Problem: for GePb5C4 (R3m), which pressure brings the density to 9.273 g/cm³ within 0.010 g/cm³? Each trial is a MACE-MPA-0 calculation in MACE. Runs are possible only at 0, 0.5, 1, 1.5 and 2 GPa.

At 0 GPa, the first run gives 9.143 g/cm³. With the value too low and given that pressure raises the density, the search moves to 0.5 GPa. Result: 9.211 g/cm³.

By a straight line through the last two runs, the target lies at about 0.96 GPa. Running 1 GPa, the closest available, yields 9.274 g/cm³. This is within the tolerance, and the search stops here, after three runs.